The task is to find which of 11 crystals that contain niobium has a formation energy of −0.5687 eV/atom, within 0.1000 eV/atom. The formation energy is calculated for one candidate at a time, with WC in SIESTA. Each candidate has already had its mean nearest-neighbour distance calculated, and these earlier results are summarised below.

```
candidate              mean nearest-neighbour distance (Å)
ZrNb7N8 (P2/m)                                        2.18
K2TaNbO6 (Fm-3m)                                      2.16
HfTiNbN3 (P3m1)                                       2.17
TaNb3Ge4Sb2As2 (I4mm)                                 2.71
KBa2Nb3O9 (P-3m1)                                     2.19
Ta3Nb2C5 (C2/m)                                       2.22
Sr2NbSnO6 (P4/mmm)                                    2.19
TaNb3Zn2Ge4Sb2 (I4mm)                                 2.71
ZrTi2NbSi4 (Pmmm)                                     2.60
TiNbV2O8 (Pm)                                         1.92
NbCuO3 (R-3c)                                         1.98
```

To decide which candidate to try, we rely on earlier results for crystals that contain niobium, in which those with a larger mean nearest-neighbour distance mostly also have a higher formation energy.

1. The first candidate is NbCuO3, whose formation energy comes out at −2.0705 eV/atom.
2. That is too low, so the next candidate should have a larger mean nearest-neighbour distance: Ta3Nb2C5, with 2.22 Å, which gives −0.7135 eV/atom.
3. The value is too low. A larger mean nearest-neighbour distance should help, so we take ZrTi2NbSi4, whose mean nearest-neighbour distance is 2.60 Å, and obtain −0.5356 eV/atom.

We have therefore found the crystal in question and can stop here.